This part of the data set asks at which pressure the density of GeSn2C (P-4m2) reaches 6.265 g/cm³, within 0.020 g/cm³. The answer comes from calculations with r2SCAN in GPAW 26.7.0. The data set contains runs for 0, 1.5, 3 and 6 GPa, and for no other settings.

A first run is made at 0 GPa. It gives 6.141 g/cm³.

At this point the value is too low. The search continues on the side given by the fact that pressure raises the density, which leads to 1.5 GPa and a result of 6.252 g/cm³.

Since this falls within the tolerance, the search is complete.